A screen of crystals that contain indium for a chosen elastic constant C33

We search 10 crystals that contain indium for one with an elastic constant C33 of 79 GPa to within 5 GPa, running PET-OMAD-S calculations in UPET one candidate at a time.

Earlier calculations give the mean nearest-neighbour distance of each candidate, listed below.

| candidate | structure | mean nearest-neighbour distance (Å) |
|---|---|---|
| In2SbP | R3m | 2.62 |
| In2BiAs | I-42d | 2.72 |
| AgInTe2 | R-3m | 2.95 |
| Cs2InAuI6 | P4/mmm | 3.13 |
| In6SbAs2P3 | P-4m2 | 2.60 |
| Ga3In3As2N4 | P3m1 | 2.17 |
| AlIn3P4 | P3m1 | 2.47 |
| Sc6InB2Sb | P4/mmm | 2.49 |
| In3CuSb2Te2 | P-4m2 | 2.72 |
| In3B4Sb4As3 | R3m | 2.32 |

We let earlier results for crystals that contain indium guide the choice. In those, the ones with a larger mean nearest-neighbour distance mostly have a lower elastic constant C33.

Our first calculation is for Sc6InB2Sb, and it gives an elastic constant C33 of 189 GPa.

That is too high, so the next candidate should have a larger mean nearest-neighbour distance: Cs2InAuI6, with 3.13 Å. It gives 43 GPa.

The last two results, joined by a straight line, call for a mean nearest-neighbour distance of about 2.97 Å. We take AgInTe2, the nearest remaining match at 2.95 Å, and get 70 GPa.

The value falls short, so we look for a smaller mean nearest-neighbour distance. In2BiAs has 2.72 Å and gives 55 GPa.

Against expectation, In2BiAs ends up further from the target. The mean nearest-neighbour distance is only part of the picture, and the search continues. Since the result is below the target, we pick a crystal with a smaller mean nearest-neighbour distance, namely In6SbAs2P3 (2.60 Å). It gives 77 GPa.

This is close enough, so the search ends with this crystal after five runs.